For Hf2Nb (P-3m1), the pressure is varied until the volume per atom comes to 21.094 Å³ within 0.030 Å³. Runs use VASP 6.6.1 with PBE. Each run must use one of the following settings: 0, 1, 2 and 4 GPa.

The search starts at 0 GPa with a result of 21.273 Å³. It is known that pressure lowers the volume per atom. As the value so far is too high, 2 GPa is chosen next and yields 20.928 Å³. The last two runs give a linear estimate of about 1.0 GPa, so the next run is at 1 GPa, the nearest available setting. It gives 21.097 Å³. The tolerance is met, which completes the search after three runs.